Which of 13 crystals with the half-Heusler structure has a shear modulus of 26.4 GPa, within 3.0 GPa? The shear modulus is calculated for one candidate at a time with PET-OMat-S in UPET 0.3.1.

The formation energy of each candidate is known from earlier calculations and is listed in the following table.

```
candidate  formation energy (eV/atom)
HfNiSi                        -0.8073
ZnCuP                         -0.0811
HfNiSn                        -0.6340
HfCoSi                        -0.5798
NiCuPt                         0.3703
BaSrSn                        -0.5805
MgCuSb                        -0.2640
NiMoSi                         0.0279
NaZnP                         -0.2678
HfNiPb                        -0.3070
BaSrGe                        -0.4796
CuAgSn                         0.0371
HfNiGe                        -0.7380
```

In crystals with the half-Heusler structure, as earlier results show, those with a higher formation energy mostly have a lower shear modulus. The search is directed accordingly. The first candidate is BaSrGe, with a shear modulus of 10.0 GPa. Since the result is too low, the next candidate should have a lower formation energy. We choose HfNiGe, with -0.7380 eV/atom, and obtain 84.4 GPa. A linear estimate from the last two results places the target near a formation energy of -0.5366 eV/atom. The closest remaining candidate is HfCoSi (-0.5798 eV/atom), which yields 56.6 GPa. The search ends here without a match for the target of 26.4 GPa. The results obtained so far, read alongside the guiding rule, indicate that the wanted crystal should have a formation energy between -0.5798 eV/atom and -0.4796 eV/atom. No candidate that remains untried has a formation energy in this interval. Of the crystals computed, BaSrGe came closest, with a value of 10.0 GPa.